At which biaxial strain in the (0001) plane does the density of VAl (WC type) reach 4.56 g/cm³, within 0.01 g/cm³? Runs with PBEsol in GPAW answer this. The available settings are -0.75, 0, +0.75 and +1.5 %. No other setting can be run.

Starting at -0.75 %, the result is 4.61 g/cm³. It is known that stretching a crystal usually lowers its density. Because the current value is too high, the next run used +0.75 % and obtained 4.50 g/cm³. A linear estimate puts the target at roughly -0.07 %, so the next run is at 0 %, the closest setting. It gives 4.56 g/cm³. This is within the tolerance. The search is complete after three runs.